At which pressure does the band gap of YTaO4 (P-4m2) reach 2.314 eV, within 0.004 eV? We answer this with PBEsol calculations in VASP 6.6.1. All structures come from a prior relaxation with PBE. We pick the answer from 0, 4, 8, 12 and 16 GPa, because those are the only settings we can run.

Our first run uses 0 GPa and returns 2.330 eV.

Our first run sits at an extreme setting, and its value comes out too high. Only settings on one side remain, so we try 4 GPa next, which gives 2.327 eV.

Since the last step helps but is too small, we go on to 8 GPa and obtain 2.313 eV.

This lies within the tolerance, so the search stops here after three runs.

Between the runs, an interpolation puts exactly 2.314 eV at about 7.71 GPa.